## Finding the pressure that gives CaMn2AsP (P3m1) a chosen volume per atom

At which pressure does the volume per atom of CaMn2AsP (P3m1) come to 18.6 Å³? The tolerance is 0.1 Å³. To answer this, I ran PBE calculations in Quantum ESPRESSO 7.5. The calculations can only be done at 0, 2, 4 and 8 GPa.

The first run, at 0 GPa, gives 19.8 Å³. So far the result is too high. Since pressure lowers the volume per atom, the next setting should be 2 GPa. The run with 2 GPa gives 19.1 Å³.

I drew a straight line through the last two results. It meets the target at about 3.4 GPa. The nearest setting is 4 GPa, which gives 18.5 Å³. This value is close enough to 18.6 Å³. No further runs are needed.

All runs are collected in the following table. They appear in the order in which they were done.

| pressure (GPa) | volume per atom (Å³) |
|---|---|
| 0 | 19.8 |
| 2 | 19.1 |
| 4 | 18.5 |